### Finding a target transverse speed of sound among crystals of space group C2/m

In this exercise I search 9 crystals of space group C2/m for a transverse speed of sound of 4.26 km/s, within 0.07 km/s, calculating one candidate at a time with MACE-MPA-0 in MACE 0.3.16.

The table below lists the mean nearest-neighbour distance of each candidate, taken from earlier calculations.

```
candidate,mean nearest-neighbour distance (Å)
V3IrO8,1.932
Sb4Te3Se3,2.909
Mg2SiGeO6,1.892
Li2ScSbS4,2.637
NbW2Mo3,2.744
Fe4NiPd2Pt,2.636
BaSrCuO3,2.198
Ti6C5,2.071
Mg4Zn3O7,2.134
```

For crystals of space group C2/m, a larger mean nearest-neighbour distance has mostly gone with a lower transverse speed of sound in earlier results, and this guides my choice.

For Sb4Te3Se3, the first candidate, I get a transverse speed of sound of 1.40 km/s. I need a higher value, so I go to a crystal with a smaller mean nearest-neighbour distance. For Ti6C5, with 2.071 Å, I get 5.85 km/s. Since the value is too high, I move to Fe4NiPd2Pt, whose mean nearest-neighbour distance is larger at 2.636 Å. The result is 2.64 km/s. Too low. The next candidate should have a smaller mean nearest-neighbour distance, so I pick Mg4Zn3O7 (2.134 Å), which gives 4.27 km/s. This is the crystal I was after, which ends the search.